We are looking among 12 indium-doped crystals for one with a change in volume per atom of 2.2 %, to within 0.1 %. Each candidate is calculated separately with MACE-MPA-0+D3(BJ) in MACE. The following table collects the distance to the site's neighbours of the candidates from earlier calculations.

| candidate | crystal structure | defect | mean distance to neighbours (Å) |
|---|---|---|---|
| ZnTe | zinc blende | In-doped, cell of 32 atoms | 2.8054 |
| MgZnSe2 | R-3m | In-doped, cell of 28 atoms | 2.7450 |
| SiGe | R-3m | In-doped, cell of 28 atoms | 2.5669 |
| NaCdSb | Pnma | In-doped, cell of 24 atoms | 2.9223 |
| ScTaSi2O8 | I-4m2 | In-doped, cell of 36 atoms | 1.9874 |
| HfSnO4 | Cmmm | In-doped, −0.8% biaxial strain in the (010) plane, cell of 24 atoms | 2.1422 |
| Al2O3 | R-3c | In-doped, cell of 40 atoms | 2.1173 |
| ZnCdTe2 | P3m1 | In-doped, cell of 32 atoms | 2.8136 |
| HfTiPb2O6 | I4mm | In-doped, cell of 40 atoms | 2.6569 |
| ZnCd2Te2S | P3m1 | In-doped, cell of 24 atoms | 2.8142 |
| MgMoO4 | P2/c | In-doped, cell of 24 atoms | 2.1647 |
| ZrHfSnSe6 | P3m1 | In-doped, cell of 36 atoms | 2.7682 |

For indium-doped crystals, earlier results show a change in volume per atom that is mostly smaller where the distance to the site's neighbours is larger. We let this guide which candidate to try. We begin with In-doped ScTaSi2O8 and obtain 6.0 %. To bring the value down we choose a larger distance to the site's neighbours: In-doped MgZnSe2 has 2.7450 Å and gives 2.0 %. A straight line through the last two results puts the target at a distance to the site's neighbours of about 2.7071 Å. Of the candidates left, In-doped HfTiPb2O6 comes nearest (2.6569 Å), and it gives -0.2 %. The result for In-doped HfTiPb2O6 moved away from the target, against the rule of thumb, so the distance to the site's neighbours is not all that counts. We carry on with the search. Since we fell short, we look for a smaller distance to the site's neighbours. In-doped MgMoO4, at 2.1647 Å, gives 2.9 %. Above target, so we go to In-doped SiGe, whose distance to the site's neighbours is larger at 2.5669 Å. Result: 2.2 %. That meets the target of 2.2 % within the tolerance, and the search stops here.